# Finding the pressure at which SnBi2Te4 (I-4m2) has a given density

We want the density of SnBi2Te4 (I-4m2) to be 7.582 g/cm³, within 0.030 g/cm³. The question is which pressure gives this. Calculations with PBE in GPAW 26.7.0 answer it. The runs can be done at 0, 1, 2, 3 and 4 GPa. No other settings are possible.

We start at 0 GPa. The result is 6.918 g/cm³. The value so far is too low. We know that pressure raises the density. So the next setting is 2 GPa, on the side this points to. It gives 7.270 g/cm³. Fit a straight line to the last two points. The target falls at about 3.8 GPa. So the next run is at 4 GPa. It gives 7.575 g/cm³. This is within the tolerance, so the search ends.